At what thickness of a film with (11-20) faces is the mean nearest-neighbour distance of GaSbP6 (R3m) 2.2992 Å, to within 0.0007 Å? We find out with PET-OMAD-S calculations in UPET. Runs are possible only at 7.3, 10.9, 14.5 and 18.2 Å.

A run at 10.9 Å opens the search with 2.2915 Å.

That is too low. One run does not show which way to go, so a second run follows at 7.3 Å. It gives 2.2827 Å.

The change goes the wrong way. On the other side, at 14.5 Å, the value is 2.2976 Å.

The direction is right, but the step is too short. At 18.2 Å, the value becomes 2.2994 Å.

This lies within the tolerance, so the search ends after four runs.

The table below lists all runs in the order in which they were made.

```json
[
  {"thickness (Å)": 10.9, "mean nearest-neighbour distance (Å)": 2.2915},
  {"thickness (Å)": 7.3, "mean nearest-neighbour distance (Å)": 2.2827},
  {"thickness (Å)": 14.5, "mean nearest-neighbour distance (Å)": 2.2976},
  {"thickness (Å)": 18.2, "mean nearest-neighbour distance (Å)": 2.2994}
]
```